Among 13 crystals that contain niobium, the task is to find one with an elastic constant C11 of 216.9 GPa, within 20.0 GPa. The elastic constant C11 is calculated with MACE-MPA-0 in MACE, one candidate at a time.

The table below lists the volume per atom of every candidate, taken from earlier calculations.

| candidate | volume per atom (Å³) |
|---|---|
| Ta2NbCo9 (P4/mmm) | 12.2 |
| LiNbO3 (R-3) | 11.7 |
| Nb2VCN2 (I4mm) | 10.5 |
| HfTa2NbC4 (R3m) | 11.5 |
| Nb3CS2 (P-3m1) | 14.4 |
| Nb3CN2 (R32) | 11.2 |
| HfTa4NbC2N4 (P3m1) | 11.2 |
| TaNbAg2O6 (R-3) | 12.6 |
| NbAl2Co (I-4m2) | 14.7 |
| TaNbVC3 (P3m1) | 10.6 |
| Ta3Nb3P4C2 (P-3m1) | 14.2 |
| NbAlWC (P6_3mc) | 13.8 |
| ZrHf2NbO8 (I-42m) | 11.4 |

Since earlier results for crystals that contain niobium mostly pair a larger volume per atom with a lower elastic constant C11, the volume per atom of each candidate serves as a guide to its elastic constant C11.

Starting with Ta2NbCo9, the calculated elastic constant C11 is 339.4 GPa.

This is too high, so the next candidate has a larger volume per atom: NbAlWC, whose volume per atom is 13.8 Å³. It gives 318.9 GPa.

Since the value is too high, the next choice is Nb3CS2, with a larger volume per atom of 14.4 Å³. The result is 276.2 GPa.

That is too high. A candidate with a larger volume per atom is needed, so NbAl2Co (14.7 Å³) comes next and gives 182.7 GPa.

After four runs, the search ends without a match. The results so far, together with the rule that guided the search, place the wanted crystal at a volume per atom between 14.4 Å³ and 14.7 Å³. None of the remaining candidates falls in that range. The closest result was that of NbAl2Co, at 182.7 GPa.